# Adjustment of the volume per atom of TiB2 (P6/mmm) by variation of uniaxial strain along x

The target is a volume per atom of 8.21 Å³ ± 0.02 Å³ for TiB2 (P6/mmm). The uniaxial strain along x is varied, and each setting is evaluated with PBEsol in the unnamed code. Only the settings -3, -2.5, -1.5, -1, -0.5, 0, +0.5, +1, +1.5 and +2 % can be used for the runs.

The search was started at −3 %, where a value of 8.12 Å³ was obtained.

It is known that stretching a crystal usually gives it more volume. Because the current value is too low, −0.5 % was chosen next, and it yielded 8.33 Å³.

From a straight line through the last two points, the target is expected at approximately −1.93 %, so the nearest available setting, −1.5 %, was used next, giving 8.25 Å³.

The target lies between the results at −3 % and −1.5 %, so −2.5 %, between the two, was tried next. It gave 8.16 Å³.

Between −2.5 % and −1.5 %, two adjacent settings, the target of 8.21 Å³ is crossed, but neither result is close enough to it. The nearest value is 8.25 Å³, for −1.5 %. By linear interpolation, the target would be reached at about −1.94 %.